**Exercise: a search through crystals of space group C2 for a chosen band gap**

Here we search for a band gap of 1.526 eV, within 0.100 eV, among 11 crystals of space group C2. Candidates are calculated one at a time with r2SCAN in VASP 6.6.1. For the geometry, we used structures that had already been relaxed with PBE. Before starting, here is the mean atomic mass of every candidate:

```
candidate     mean atomic mass (u)
Li4ZrPbO6                     35.2
TiTa2Si4Ge2                   74.2
Mg2Te3C2O3                    50.3
Mg2WMoO8                      38.0
Ga2In2SbAs2P                  84.0
Ga2In2As3P                    78.1
Cs2BiPO4                      71.2
Zr3Hf5Si8                     86.9
Hf2Nb4B3C2                    71.4
GeTe4C                        99.2
HfSi2O6                       36.7
```

To choose the next candidate, we use a trend seen in earlier results for crystals of space group C2: those with a higher mean atomic mass mostly have a smaller band gap.

Starting with Hf2Nb4B3C2, we get a band gap of 0.000 eV. We need a higher result, which points to a lower mean atomic mass. Mg2WMoO8, with 38.0 u, gives 3.729 eV. Drawing a straight line through the last two points, we expect the target at a mean atomic mass of about 57.7 u. We pick Mg2Te3C2O3, whose mean atomic mass of 50.3 u is nearest, and get 1.498 eV. That is close enough to the target of 1.526 eV, so the search ends with this crystal after three runs.